**The biaxial strain in the (0001) plane that gives HgTe (P3_221) a chosen volume per atom**

The volume per atom of HgTe (P3_221) should come to 33.524 Å³, within 0.100 Å³. The biaxial strain in the (0001) plane that achieves this is sought with PBE in the unnamed code. At -2, -1, 0, +1 and +2 % a run is possible, and at no other setting.

The first run, at 0 %, gives 34.119 Å³. The value so far is too high. Since stretching a crystal usually gives it more volume, the next setting is -1 %. It gives 33.590 Å³. This lies within the tolerance. Done in two runs.